## Minimum direct gap among crystals that contain magnesium

Calculations with PBE in FLEUR, done one candidate at a time, are used to find which of 17 crystals that contain magnesium has a minimum direct gap of 2.247 eV within 0.100 eV. For every candidate the mean atomic mass is already available:

\begin{tabular}{lrr}
\hline
candidate & structure & mean atomic mass (u) \\
\hline
MgZn2N2 & P-3m1 & 36.6 \\
Mg3ZnO4 & Pm-3m & 25.3 \\
MgGeO2 & P3m1 & 32.2 \\
MgGeO3 & R32 & 29.0 \\
Mg3ZnSe2S2 & I4/mmm & 45.0 \\
Mg2HfGeO6 & R3 & 39.6 \\
Mg2CdHgSe4 & Pmm2 & 84.7 \\
MgSiN2 & Pna2\_1 & 20.1 \\
MgTe & rock salt & 76.0 \\
SrMgBr4 & P4/mmm & 71.9 \\
MgZn2TeS2 & Imm2 & 57.8 \\
MgCl2 & rutile & 31.7 \\
BaMgS2 & R-3m & 56.4 \\
Mg4Te3Se & P-43m & 69.9 \\
MgTiO3 & cubic perovskite & 24.0 \\
RbMg2AsS & I-4m2 & 48.2 \\
Mg6ZnS7 & R-3m & 31.1 \\
\hline
\end{tabular}

Earlier results for crystals that contain magnesium show that those with a higher mean atomic mass mostly have a smaller minimum direct gap. This guides the choice among the candidates.

A first calculation, for MgSiN2, yields 4.402 eV. With the result too high, MgZn2TeS2 is chosen for its higher mean atomic mass of 57.8 u. It returns 1.232 eV. A straight line through the last two results puts the target at a mean atomic mass of about 45.7 u. Of the remaining candidates, Mg3ZnSe2S2 comes nearest (45.0 u) and gives 1.212 eV. Against expectation, the result for Mg3ZnSe2S2 moves away from the target, so mean atomic mass is not the only influence. With the result too low, MgGeO3 is chosen for its lower mean atomic mass of 29.0 u. It returns 2.853 eV. The last two points, taken on a straight line, suggest a mean atomic mass of about 34.9 u. The best remaining match is MgZn2N2, with 36.6 u, and its result is 0.175 eV. From a linear estimate the target lies near a mean atomic mass of 30.7 u. Among the candidates left, Mg6ZnS7 at 31.1 u is closest. It returns 2.238 eV. Here the crystal that was looked for is found, and no further candidates are needed.